Which of the crystals of three elements has the band gap we want?

Here we have 8 crystals of three elements, and we look for one with a band gap of 2.02 eV, within 0.20 eV. The band gap is calculated for one candidate at a time with G0W0@PBE in VASP. Keep in mind that the structures were first relaxed with PBE, and only then were the values calculated with another method. We already have the mean atomic mass for all candidates, as listed here:

\begin{tabular}{lr}
\hline
candidate & mean atomic mass (u) \\
\hline
ZrHf3O8 (P-4m2) & 62.9 \\
RuAsP (Pmn2\_1) & 69.0 \\
HfSn3O8 (Cmmm) & 55.2 \\
Ga2InN3 (P-3m1) & 49.4 \\
Na3SbSe4 (I-43m) & 63.3 \\
HfTiO4 (P-4m2) & 48.4 \\
CaZrO3 (P4mm) & 35.9 \\
Ga3AlAs4 (Amm2) & 67.0 \\
\hline
\end{tabular}

Earlier results for crystals of three elements show that those with a higher mean atomic mass mostly have a smaller band gap. We use this to guide our choice.

We begin with RuAsP, and the result is 0.83 eV. We are below the target, which points to a lower mean atomic mass. The next candidate is ZrHf3O8, with a mean atomic mass of 62.9 u, and it gives 6.01 eV. With a straight line through the last two results, the target should be at a mean atomic mass of about 67.6 u. Nearest to that among the rest is Ga3AlAs4, at 67.0 u, which gives 1.12 eV. If we draw a straight line through the last two results, the target falls at a mean atomic mass of about 66.2 u. The closest remaining candidate is Na3SbSe4 (63.3 u), which gives 2.09 eV. This crystal meets the target of 2.02 eV, so no more candidates need to be checked. In total the search took four runs.